Which pressure gives Y (hcp) the required basal-plane Drude plasma energy

We search for the pressure that brings the basal-plane Drude plasma energy of Y (hcp) to 3.855 eV within 0.020 eV, using BLYP in VASP. We relax all structures with PBEsol before these calculations. We can run calculations only at 0, 1.5, 3 and 4.5 GPa.

At 0 GPa, the first run yields 3.551 eV.
The search opens at the extreme end of the range, and the result there is too low. That leaves settings on one side only. We run 1.5 GPa next and obtain 3.715 eV.
The straight line through the two latest runs hits the target at about 2.8 GPa. We take 3 GPa, the nearest setting, and obtain 3.860 eV.
This is close enough to 3.855 eV to meet the tolerance, so no further runs follow.